For AlGa2Ag3O6 (C2/m), the question is which strain along [001] under uniaxial stress gives a maximum zone-centre phonon frequency without LO shift of 652.1 cm⁻¹, within 0.9 cm⁻¹. Calculations with PBEsol, run in the unnamed code, are used to answer it. Keep in mind that runs exist only for -1, 0, +1 and +2 %, so the answer must be one of these settings.

The first run, at -1 %, gives 671.0 cm⁻¹.

The search began at one boundary of the settings, where the value proved too high. Moving to the only side left, it tries +1 % and finds 659.6 cm⁻¹.

From the last two runs, a linear estimate places the target at roughly +2.3 %. The next run is at +2 %, the closest available setting, and yields 652.3 cm⁻¹.

The value is within the tolerance, which completes the search after three runs.